The task: find the biaxial strain in the (10-10) plane at which CuH (wurtzite) has an in-plane stress of 1.12 GPa, give or take 0.10 GPa. Calculations with CHGNet 0.3.0, run in the chgnet package, will answer it. For this question, the allowed settings are -2, -1, +1 and +2 %. A run at any other setting is not possible.

To begin, a run at −2 % yields −1.20 GPa. So far the value is too low. Since more stretching needs more tensile stress, the next setting should lie on the side this points to, so we try +1 %. It gives 0.66 GPa. From the last two runs, a linear estimate puts the target at roughly +1.7 %. We take +2 %, the nearest available setting, and obtain 1.11 GPa. Here the result matches the target of 1.12 GPa within the tolerance, and the search ends.